The biaxial strain in the (0001) plane at which Zn5CdO6 (P3m1) reaches a target density

The question is which biaxial strain in the (0001) plane gives Zn5CdO6 (P3m1) a density of 5.682 g/cm³, within 0.005 g/cm³. It is answered by calculations with PBE, carried out in VASP 6.6.1. Calculations are available only at the following settings: -1.5, -1, -0.5 and 0 %.

The first setting tried is -1.5 %, and the value there is 5.750 g/cm³. The next run uses -1 % and gives 5.717 g/cm³. This choice follows from the value so far being too high, since stretching a crystal usually lowers its density. The last two runs, joined by a straight line, point to about -0.47 %. The nearest setting that can be used is -0.5 %, giving 5.685 g/cm³. As this falls within the tolerance, the search is complete.